# A crystal of the required density among crystals that contain calcium

Out of 14 crystals that contain calcium, the aim was to find one with a density of 5.618 g/cm³, allowing 0.200 g/cm³. Candidates were calculated one after another with PBEsol in VASP 6.6.1. For every candidate, the mean atomic mass had been known beforehand. The table below gave it.

| candidate | structure | mean atomic mass (u) |
|---|---|---|
| CaZnCdSb2 | P3m1 | 92.3 |
| SrCaNi8Sn4 | I422 | 76.6 |
| CaMg2Bi2 | P-3m1 | 101.3 |
| SrCaHfSnO6 | F-43m | 52.1 |
| CaAgP | P-62m | 59.6 |
| SrCa | Pmmm | 63.8 |
| Ca3AsF3 | Pm-3m | 36.0 |
| CaYMg4 | F-43m | 37.7 |
| CaCdAsH | P4/mmm | 57.1 |
| CaAl2S4 | I-4 | 31.8 |
| CaAl2Ga2 | Imm2 | 46.7 |
| Ca2Bi | I4/mmm | 96.4 |
| Ca2SnO4 | I4/mmm | 37.6 |
| Ca3Li | Cu3Au type | 31.8 |

Earlier data on crystals that contain calcium showed a higher mean atomic mass mostly paired with a higher density. The next candidate was chosen with this in mind.

Starting with Ca3Li, we found a density of 1.462 g/cm³. Since the value was below the target, the search moved to a higher mean atomic mass with CaZnCdSb2, at 92.3 u, which gave 5.782 g/cm³. This crystal met the target within the tolerance, and the search ended after two runs.